# Determination of the thickness of a film with (0001) faces at which SiO2 (P3_221) attains a target band gap

The thickness of a film with (0001) faces at which the band gap of SiO2 (P3_221) reaches 3.67 eV, within 0.01 eV, was sought by calculations at the PBEsol level with VASP. Calculations can be performed only at the following settings: 5.5, 7.3, 9.1 and 10.9 Å.

The search was started at 5.5 Å. The result was 3.48 eV.
A value below the target was obtained in the first run, which used a setting at one end of the range. The search is therefore continued on the one remaining side, with 9.1 Å. The result is 3.67 eV.
This lies within the tolerance, and the search is ended.